We looked for the pressure at which NiCuRu (Imm2) has a density of 10.725 g/cm³, to within 0.020 g/cm³, using SCAN in VASP. Runs were only possible at 0, 2.5, 5, 7.5 and 10 GPa.

The first run, at 0 GPa, gave 10.579 g/cm³. Because pressure raises the density and the last result was too low, the next setting followed directly: 5 GPa. Its run gave 10.789 g/cm³.

Following a straight line through the last two points, the target should be reached near 3.5 GPa. We used 2.5 GPa, the nearest available setting, and obtained 10.685 g/cm³. Results for 2.5 GPa and 5 GPa, two neighbouring settings, enclosed the target of 10.725 g/cm³. Both lay outside the tolerance, so the search stopped without a match. Of the two, 2.5 GPa was closer with 10.685 g/cm³, and a linear estimate put the target at about 3.5 GPa.